Matching a wanted effective electron mass within crystals of space group P4/nmm

Which of 11 crystals of space group P4/nmm has an effective electron mass of 0.513 mₑ, within 0.010 mₑ? To find out, I calculated the effective electron mass with rVV10 in the unnamed plane-wave code for one candidate after another. Here are the candidates with their band gap, as found in earlier calculations:

```
candidate  band gap (eV)
SnPbF4               3.3
MgSnS2               0.5
SrSnBr4              2.3
ZnGeSn2O4            0.9
SnPbBr4              1.1
GeSnBr4              1.4
Pb2SeS               0.4
SnPbCl4              1.8
CdSnO2               1.1
BaSnBr4              2.4
CdPbPF               0.6
```

The choice of candidates follows earlier results for crystals of space group P4/nmm: there, those whose band gap is larger mostly have an effective electron mass that is larger as well.

1. First I calculated Pb2SeS and got 0.136 mₑ.
2. The result was below the target, so the next run was BaSnBr4, with its larger band gap of 2.4 eV. It gave 0.555 mₑ.
3. Following a straight line through the last two results leads to a band gap of about 2.2 eV. I ran SrSnBr4, the nearest remaining candidate at 2.3 eV, and obtained 0.520 mₑ.

The value is close enough to 0.513 mₑ, so this crystal is the one I wanted, found after three runs.